Finding the biaxial strain in the (001) plane that gives In2AsP (P-4m2) a chosen volume per atom

The aim here is a volume per atom of 26.77 Å³ for In2AsP (P-4m2), to within 0.04 Å³, by adjusting the biaxial strain in the (001) plane. Each trial is a calculation with GFN1-xTB in tblite 0.8.0. Only the following settings can be computed: -2.4, -1.2, 0, +1.2 and +2.4 %.

A first calculation at 0 % yields 27.24 Å³.

The value so far is too high. Since stretching a crystal usually gives it more volume, the next setting to try is −1.2 %, on the side this points to. It gives 27.01 Å³.

Following a straight line through the latest two runs leads to roughly −2.5 %. At −2.4 %, the closest setting, the value is 26.76 Å³.

That result lies within the tolerance, and the search ends here, after three runs.

For reference, all the runs mentioned so far are collected here in the order they were made.

| strain (%) | volume per atom (Å³) |
|---|---|
| 0 | 27.24 |
| −1.2 | 27.01 |
| −2.4 | 26.76 |